Which biaxial strain in the (0001) plane gives NiH2O2 (P-3m1) a maximum zone-centre phonon frequency without LO shift of 3755.3 cm⁻¹, within 0.5 cm⁻¹? We answer this with r2SCAN+rVV10 calculations in VASP 6.6.1. Runs are available at -0.75, 0, +0.75 and +1.5 % and at no other setting, so the answer must be one of these.

The first run, at +1.5 %, gives 3745.7 cm⁻¹. Our first choice is the setting at one end of the range, and the result is too low. Only one side is left to search. We continue with 0 %, which gives 3752.1 cm⁻¹. If we draw a straight line through the last two results, it hits the target near -0.75 %. At -0.75 %, the nearest setting, we obtain 3755.0 cm⁻¹. That value lies close enough to the target, 3755.3 cm⁻¹, and we stop after three runs.